This entry searches 11 crystals of space group I-4m2 that contain sulfur for a Young's modulus of 41.47 GPa, allowing a deviation of 1.00 GPa. Each candidate is calculated separately with MACE-MPA-0 in MACE 0.3.16.

Listed below is the volume per atom of each candidate, as found in earlier calculations.

```
candidate,volume per atom (Å³)
CdHg4S5,27.0
Zn3Te2S,26.6
MgZn4S5,20.8
Mg2MnS3,22.8
Hg3Te2S,33.6
ScBS3,17.6
Zn3Se2S,22.5
Zn4HgS5,21.5
Zn4CdS5,21.3
Mg3Te2S,30.5
Cd3Te2S,32.9
```

For crystals of space group I-4m2 that contain sulfur, previous results indicate that the Young's modulus is mostly lower where the volume per atom is larger. The choice of the next candidate is based on this trend.

Zn4CdS5 is calculated first and gives 71.71 GPa. A larger volume per atom is called for, as the last value was too high. For CdHg4S5, with a volume per atom of 27.0 Å³, the calculation gives 40.77 GPa. This value agrees with the target of 41.47 GPa within the tolerance, so this crystal is the one sought.